For Al3Pt2 (P-3m1), the volume per atom depends on the strain along [0001] under uniaxial stress. This search finds the strain along [0001] under uniaxial stress that gives a volume per atom of 15.97 Å³, within 0.02 Å³. The calculations are done with rMS-RPBEl in VASP. The available settings are limited to -2.4, -1.2, 0, +1.2 and +2.4 %.

The starting setting is 0 %. The calculated value there is 16.06 Å³.

The current value is too high. It is known that stretching a crystal usually gives it more volume. The search therefore moves to -2.4 %, which gives 15.87 Å³.

The last two results define a straight line. This line meets the target at about -1.1 %. The next run uses the nearest setting, -1.2 %, and gives 15.96 Å³.

The result is close enough to the target. The search finishes after three runs.

Each run of the workflow has one row in the table below. The rows keep the order of the runs.

| strain (%) | volume per atom (Å³) |
|---|---|
| 0 | 16.06 |
| -2.4 | 15.87 |
| -1.2 | 15.96 |